Finding the number of layers at which the band gap of GaSe (R3m) is 1.22 eV, within 0.05 eV, took several PBE+D3(BJ) calculations in VASP, which I describe below. I should add that I can only run the calculations at 1, 2, 3 and 4 layers and at nothing in between.

At 1 layer, the first calculation came out at 2.03 eV.

Since the starting run sat at the extreme end of the range and its result was already too high, the search could only move the other way. I tried 3 layers next and got 1.22 eV.

Since this lies within the tolerance, the search was complete after two runs.